Using CHGNet 0.3.0 in the chgnet package, we calculate the shear modulus of 9 crystals of space group C2/m one by one until we find a shear modulus of 49.5 GPa within 2.0 GPa. Earlier calculations give the volume per atom of each candidate, as listed in the table below.

```
candidate,volume per atom (Å³)
Na2FeCoF6,12.23
Sr4MnCuO6,15.24
Al3WMo2O12,10.54
ZrTi2NbO8,11.78
Na2CoSnO4,11.84
Al2O3,9.66
Sc2Si2O7,11.82
Ti2NbVO8,11.15
Y2Si2O7,13.43
```

For crystals of space group C2/m, earlier results suggest a simple rule: a larger volume per atom usually means a lower shear modulus. We let this rule steer the search. The first calculation, for Al3WMo2O12, gives 65.0 GPa. That is too high, so the next candidate has a larger volume per atom: ZrTi2NbO8, with 11.78 Å³. It gives 58.7 GPa. The linear estimate through the last two points is a volume per atom of about 13.59 Å³. We calculate Y2Si2O7, whose volume per atom of 13.43 Å³ is closest, and get 50.5 GPa. The search ends here, since this is the crystal we wanted.